We seek the biaxial strain in the (001) plane at which NaAgSe (P4/nmm) has a mean nearest-neighbour distance of 2.779 Å, to within 0.001 Å. The answer comes from LDA calculations run in GPAW 26.7.0. Runs can be carried out at -1.5, -0.75, 0, +0.75 and +1.5 %, and at no other setting.

The initial run is made at 0 % and gives 2.784 Å. This value is too high. One run does not show which way to move, so a second run is made at +1.5 %. It gives 2.779 Å. At +1.5 %, the value of 2.779 Å lies close enough to 2.779 Å. The search is complete after two runs.